**Finding the biaxial strain in the (0001) plane that gives InSbSe3 (R3m) a target strain normal to the plane**

The task is to find the biaxial strain in the (0001) plane at which InSbSe3 (R3m) has a strain normal to the plane of -1.1 %, to within 0.1 %. The calculations use MACE-MPA-0+D3(BJ) in MACE 0.3.16. Our choice is restricted to -1.5, -0.75, +0.75 and +1.5 %, because these are the only settings at which a run can be done.

The first run, at -0.75 %, gives 0.6 %.

So far the result is too high. We know that a crystal that is stretched in a plane usually gets thinner across it, and this tells us which side to move to. The next setting is +0.75 %, and it gives -0.7 %.

A linear estimate from the last two runs puts the target near +1.21 %. We run at +1.5 %, the closest available setting, and get -1.4 %.

Between +0.75 % and +1.5 % there is no further setting to try, and neither of them comes within the tolerance of the target, even though -1.1 % lies between their results. The closer one is +1.5 %, giving -1.4 %. Drawing a straight line between the two results, the target is reached at about +1.18 %.

Here are the runs from this section once more, in the order in which they were done.

\begin{tabular}{lr}
\hline
strain (\%) & normal strain (\%) \\
\hline
-0.75 & 0.6 \\
0.75 & -0.7 \\
1.5 & -1.4 \\
\hline
\end{tabular}